Tuning the lattice parameter c of GaB5P2N4 (Amm2) through the pressure

In this exercise we ask at which pressure the lattice parameter c of GaB5P2N4 (Amm2) reaches 15.4474 Å, within 0.0020 Å. We answer the question with GFN1-xTB calculations in tblite. You are limited to the settings 0, 1.5, 3 and 4.5 GPa, and no runs can be made at values in between.

As a starting point we take 0 GPa, and the result is 15.4816 Å. Our current result is too high, and we know that pressure usually shortens the lattice parameters. This tells us which side of the range to search, and the next run, with 3 GPa, gives 15.4609 Å. If we draw a straight line through the two most recent results, it meets the target near 5.0 GPa. We therefore run at 4.5 GPa, the closest setting we can use, and get 15.4478 Å. This result is within the tolerance, which completes the search.